We look for the share of Al replaced by Sc that brings the lattice parameter c of Al3GaO6 (R3) to 13.27 Å, within 0.05 Å, calculating each setting with PBE in VASP. The settings available for the runs are 0, 33.3, 66.7 and 100 %, and no others.

First setting: 33.3 %. Result: 13.50 Å.

Since the value is too high and one run cannot tell the direction, we also run at 0 %. The result is 13.24 Å.

That is within the tolerance, and the search ends after two runs.